# The biaxial strain in the (0001) plane at which MoSeS (P-3m1) has the wanted volume per atom

Which biaxial strain in the (0001) plane puts the volume per atom of MoSeS (P-3m1) at 19.370 Å³, within 0.070 Å³? Calculations with PBE+D3(BJ) in GPAW settle it. Runs are only available at 0, +1.2, +2.4 and +3.6 %.

A first run at 0 % gives 18.446 Å³. The value is too low, and since stretching a crystal usually gives it more volume, the next run uses +2.4 %. It gives 19.172 Å³. A straight line through the last two runs reaches the target at about +3.1 %. The nearest available setting is +3.6 %, which gives 19.541 Å³. So the search ends without a match. Between neighbouring settings +2.4 % and +3.6 % the result passes 19.370 Å³, but neither is close enough. Best is +3.6 %, giving 19.541 Å³. Interpolating linearly, 19.370 Å³ would be reached at about +3.0 %.